I look for a surface energy of 0.5 J/m², within 0.1 J/m², among 10 films that contain strontium. The calculations are done with PET-OMat-S+D3(BJ) in UPET, one crystal at a time. The table below lists the mean nearest-neighbour distance of every candidate, taken from earlier calculations.

```
candidate	crystal structure	film	mean nearest-neighbour distance (Å)
Sr2TiSnO6(100)	I4/m	8.4 Å	2.053
BaSrO2(11-20)	R-3m	5.7 Å	2.563
Sr3P2(10-10)	P-3m1	4.4 Å	2.935
SrAlGaSe4(101)	P4/nbm	12.0 Å	2.478
SrAgAs(11-20)	P6_3/mmc	6.7 Å	2.768
Sr2HfO4(010)	Pbam	10.3 Å	2.177
SrZnO2(001)	Pnma	5.6 Å	2.030
K5Sr2As3(100)	I4/mmm	10.8 Å	3.244
SrSb2O6(11-20)	P-31m	10.7 Å	2.032
SrSiN2(010)	P2_1/c	7.3 Å	1.896
```

For films that contain strontium, I know from earlier results that the surface energy mostly falls as the mean nearest-neighbour distance rises. Where I need a lower surface energy, I pick a candidate whose mean nearest-neighbour distance is larger.

The first candidate is SrZnO2(001). It gives 1.1 J/m². That is too high, so I turn to a crystal with a larger mean nearest-neighbour distance: SrAgAs(11-20), at 2.768 Å. It gives 1.1 J/m². The result is too high. The next candidate should have a larger mean nearest-neighbour distance, so I take K5Sr2As3(100), with 3.244 Å, and obtain 0.5 J/m². This is near enough to 0.5 J/m², and I take this crystal as the one sought.